### A target bulk modulus among crystals that contain phosphorus

The search covers 14 crystals that contain phosphorus, looking for a bulk modulus of 25.08 GPa give or take 5.00 GPa. Each candidate is calculated in turn, with PET-MAD-S 1.6 in UPET 0.3.1.

Values of mean nearest-neighbour distance for the candidates come from earlier calculations and are given below.

```
candidate           mean nearest-neighbour distance (Å)
VWPC (R3m)                                        2.190
Al2PN (P4/mmm)                                    2.289
In6SbAsP4 (C2)                                    2.590
Cd2P2O7 (C2/m)                                    1.658
Al5In2Sb3AsP3 (Cm)                                2.494
Al6As5P (Pm)                                      2.431
K2Mg2SbP (P4mm)                                   2.994
Al3Ga2InSb4P2 (C2)                                2.549
NbPF (Cmmm)                                       2.279
RbPb2PBr2 (P-6m2)                                 3.152
In4SbAsP2 (Cm)                                    2.600
Ga4In6SbAs3P6 (Pm)                                2.498
Al6SbAs2P3 (C2)                                   2.426
Al2GaPN2 (Cm)                                     1.986
```

In earlier results for crystals that contain phosphorus, the bulk modulus was mostly lower where the mean nearest-neighbour distance was larger. This rule, limited to crystals that contain phosphorus, informs the selection.

For Al2PN, the first candidate, the bulk modulus is 161.94 GPa.

Too high. The next candidate should have a larger mean nearest-neighbour distance, so RbPb2PBr2 (3.152 Å) is tried. It gives 30.02 GPa.

That result meets the target of 25.08 GPa, and the search stops after two runs.